The task is to find, among 10 crystals of space group Amm2, a crystal whose transverse speed of sound is 2.10 km/s, to within 0.08 km/s. Each candidate is calculated in turn with PBEsol in VASP. The following table shows the mean nearest-neighbour distance of the candidates, as found in earlier calculations.

\begin{tabular}{lr}
\hline
candidate & mean nearest-neighbour distance (Å) \\
\hline
Nb2WCN2 & 2.1916 \\
Zn4Te3Se & 2.5389 \\
CaZr2PbO6 & 2.1163 \\
BaZr2PbO6 & 2.1645 \\
Ta2NbN3 & 2.2108 \\
AlB3N4 & 1.6001 \\
Ga2In2AsP3 & 2.4298 \\
HfPN3 & 1.7286 \\
GaB3Sb4 & 2.3224 \\
KNaTa2O6 & 2.1397 \\
\hline
\end{tabular}

Earlier results for crystals of space group Amm2 show that those with a larger mean nearest-neighbour distance mostly have a lower transverse speed of sound, and this guides the choice of candidates.

First we calculate BaZr2PbO6 and obtain 3.17 km/s.

This is too high, so a crystal with a larger mean nearest-neighbour distance comes next: GaB3Sb4, with 2.3224 Å. It gives 3.10 km/s.

This is above the target. A larger mean nearest-neighbour distance should help. Zn4Te3Se has a mean nearest-neighbour distance of 2.5389 Å, and its result is 2.09 km/s.

This matches the target within the tolerance, so this crystal is the one we were looking for.